Question: at which pressure does the volume per atom of LiMgIn2 (F-43m) reach 20.9 Å³, within 0.1 Å³? Calculations with PBEsol in VASP 6.6.1 are used to find out. The available settings are 0, 1.5, 3 and 6 GPa, and no others can be run.

Starting at 3 GPa, the calculation gives 20.5 Å³. Current value too low. As pressure lowers the volume per atom, 1.5 GPa is the setting to try now. It gives 21.1 Å³. Neighbouring settings 1.5 GPa and 3 GPa bracket 20.9 Å³, and neither result is within the tolerance. So no setting is found. 1.5 GPa comes closest with 21.1 Å³. Interpolating linearly gives about 2.0 GPa for the target.